It is to be determined at which strain along [100] under uniaxial stress a mean nearest-neighbour distance of 2.1605 Å ± 0.0004 Å is obtained for Cu2SiS3 (Cmc2_1). SG4 calculations are run in VASP for this. Runs can be performed at the following settings only: -2, -1, 0, +1 and +2 %.

First, 0 % is tried. This gives 2.1626 Å.

It is known that stretching a crystal usually moves its atoms apart. With the current value too high, the search was therefore moved to -1 %, which gave 2.1604 Å.

Since the tolerance is satisfied, the search stops at this point, after two runs.

By interpolation between runs, the exact value of 2.1605 Å corresponds to about -0.95 %.